**Fe3Co4Pd (Pm): adjusting biaxial strain in the (001) plane to reach a chosen strain normal to the plane**

Goal: find the biaxial strain in the (001) plane at which the strain normal to the plane of Fe3Co4Pd (Pm) reaches 1.140 %, within 0.200 %. We run EAM calculations in LAMMPS 22 Jul 2025. The only settings we can calculate are -1.5, -0.75, +0.75 and +1.5 %.

At +1.5 % the calculation returns -2.255 %. We know that a crystal that is stretched in a plane usually gets thinner across it. With the value too low, the next setting is -0.75 %, and it returns 1.183 %. The value is close enough to 1.140 %, so the search closes after two runs. We interpolate between runs and find that exactly 1.140 % corresponds to about -0.722 %.